## Finding the biaxial strain in the (0001) plane at which PdGeO2 (R-3m) reaches a target Fermi velocity

The task is to find the biaxial strain in the (0001) plane at which PdGeO2 (R-3m) has a Fermi velocity of 2.61 ×10⁵ m/s, to within 0.03 ×10⁵ m/s. Calculations with PBEsol, performed in GPAW 26.7.0, provide the answer. Only the settings -2.4, -1.2, 0, +1.2 and +2.4 % can be used in the calculations.

Starting at 0 %, the value comes out as 2.49 ×10⁵ m/s.

Too low so far. To find out which way the value moves, we try -2.4 % and obtain 2.23 ×10⁵ m/s.

A straight line through the last two runs reaches the target at about +1.1 %. The nearest available setting is +1.2 %, which gives 2.62 ×10⁵ m/s.

This result lies within the tolerance of the target, and the search ends here.

The runs described in this section are listed below in chronological order.

```
strain (%)  mean Fermi velocity (×10⁵ m/s)
0                                     2.49
-2.4                                  2.23
1.2                                   2.62
```